The pressure that brings the minimum direct gap of HfPbSO2 (P4/mmm) to 1.35 eV ± 0.01 eV is sought, using PBEsol in Quantum ESPRESSO. Calculations can be set up at 0, 2.5, 5, 7.5 and 10 GPa and at no other settings.

Starting at 0 GPa gives 1.39 eV. The first run already used a setting at the end of the range, and its value came out too high. That leaves only the settings on one side of it, so the next run uses 5 GPa. It gives 1.31 eV. A straight line through the last two runs reaches the target near 2.5 GPa. The nearest available setting, 2.5 GPa, gives 1.35 eV. That meets the target within the tolerance. The search stops here after three runs.